The question is at which biaxial strain in the (100) plane the density of Cd3Pt3SnSb (Pm) reaches 11.299 g/cm³, within 0.010 g/cm³. Calculations with PET-OMat-S in UPET 0.3.1 answer it. Only the settings -2, -1, 0, +1 and +2 % are available for runs.

At -1 %, the first run gives 11.441 g/cm³. The current value is too high. It is known that stretching a crystal usually lowers its density. The next setting is chosen on that basis. The run uses 0 %. It gives 11.369 g/cm³. By a straight line through the last two points, the target lies near +1.0 %. +1 % is the nearest setting available. It yields 11.342 g/cm³. Drawing a straight line through the last two runs puts the target at about +2.6 %. The run is made at +2 %, as close as possible. It gives 11.305 g/cm³. This matches the target of 11.299 g/cm³ closely enough. The search ends.